We look for the pressure that brings the density of AlNi3 (Fm-3m) to 8.032 g/cm³, within 0.020 g/cm³, calculating each setting with EAM in LAMMPS 22 Jul 2025. Only the settings 0, 3, 6 and 12 GPa are available, so the search is limited to these values.

Run one is at 0 GPa. It gives 7.922 g/cm³. Our value is too low, and pressure raises the density. The search therefore moves to 3 GPa, where we get 8.044 g/cm³. That meets the target: at 3 GPa the value is 8.044 g/cm³. This took two runs.